## Finding the biaxial strain in the (10-10) plane that gives MgZnO2 (P3m1) the mean nearest-neighbour distance we want

We run VASP with PBE on MgZnO2 (P3m1) and change the biaxial strain in the (10-10) plane until the mean nearest-neighbour distance lands on 2.0011 Å, within 0.0010 Å. Here the calculations cover -2, -1, 0, +1 and +2 % and no other settings.

At 0 %, our first calculation gives 1.9957 Å. Right now we are too low. Here the physics helps: stretching a crystal usually moves its atoms apart. That points us to +2 %, which gives 2.0056 Å. A straight line through the last two runs hits the target at about +1.1 %. The nearest setting we can use is +1 %, and it gives 2.0007 Å. We are within the tolerance now, so we can stop. In total it takes three runs.